Here is the question. At which biaxial strain in the (001) plane does the volume per atom of TaC (rock salt) reach 11.26 Å³, within 0.01 Å³? We answer it with revPBE calculations in SIESTA. Nothing between the listed points is computed. The available settings are -0.5, 0, +0.5 and +1 %.

At 0 %, the first run gives 11.35 Å³. The value came out too high. What we know is that stretching a crystal usually gives it more volume. So −0.5 % is the sensible next step. It gives 11.26 Å³. This is close enough to 11.26 Å³. We are done, after two runs.